**Dependence of the minimum direct gap of Al2GaSb2As (Imm2) on pressure**

The question is which pressure gives Al2GaSb2As (Imm2) a minimum direct gap of 0.70 eV, allowing 0.01 eV. It is settled by PBEsol calculations in Quantum ESPRESSO 7.5. Runs exist for 0, 1.5, 3, 4.5 and 6 GPa only.

A first calculation at 0 GPa returns 0.53 eV. Too low a value at the very first setting, which lies at one end of the range, leaves settings on one side only. Of these, 1.5 GPa is tried next and gives 0.63 eV. On a straight line through the previous two results the target falls at about 2.5 GPa. Running at 3 GPa, the nearest setting, gives 0.70 eV. With that, the result lies within the tolerance, and the search stops after three runs.